This search looks for a crystal among 9 crystals that contain hafnium whose mean nearest-neighbour distance comes to 1.86 Å, to within 0.02 Å. Each is calculated in turn with LDA in VASP 6.6.1.

Mean atomic mass is already known for all candidates:

\begin{tabular}{lrr}
\hline
candidate & structure & mean atomic mass (u) \\
\hline
Hf6AlSiC4 & P-6m2 & 97.8 \\
Hf3Cu4Ge2 & P-62m & 103.9 \\
ZrHf2SiO8 & Pmm2 & 50.4 \\
BaSrHfSnO6 & P4mm & 61.8 \\
ZrHfO4 & Pmmn & 55.6 \\
Sc2HfGeO7 & Cm & 41.2 \\
ZrHfNi2Sn2 & R3m & 104.1 \\
Zr2HfS6 & P-3m1 & 61.5 \\
ZrHfSi2 & Pmmm & 81.5 \\
\hline
\end{tabular}

The choice follows a trend seen before in crystals that contain hafnium. A higher mean atomic mass there mostly means a larger mean nearest-neighbour distance. Starting point ZrHfSi2, result 2.71 Å. This is too high, so a crystal with a lower mean atomic mass comes next: ZrHf2SiO8, whose mean atomic mass is 50.4 u. It gives 1.97 Å. Line through the last two results: mean atomic mass ≈ 45.8 u. Nearest candidate left is Sc2HfGeO7 at 41.2 u. It gives 1.86 Å. Target met. This crystal ends the search after three runs.